## Determination of the biaxial strain in the (001) plane at which Si5SnC2 (Cm) attains a target in-plane stress

For Si5SnC2 (Cm), the biaxial strain in the (001) plane giving an in-plane stress of -2.23 GPa, with a tolerance of 0.40 GPa, was searched for. The calculations were carried out at the MACE-MPA-0 level using MACE 0.3.16. Runs are available at -3, -1.5, +1.5 and +3 % only.

The starting point was +3 %, for which 4.10 GPa was found. A value that is too high has been obtained up to this point. Since more stretching needs more tensile stress, the setting +1.5 % is selected next, and the result is 2.10 GPa. Drawing a straight line through the last two points yields about -1.7 % for the target. The next run was therefore performed at -1.5 %, giving -2.11 GPa. The tolerance is met, and the search is concluded with three runs in total.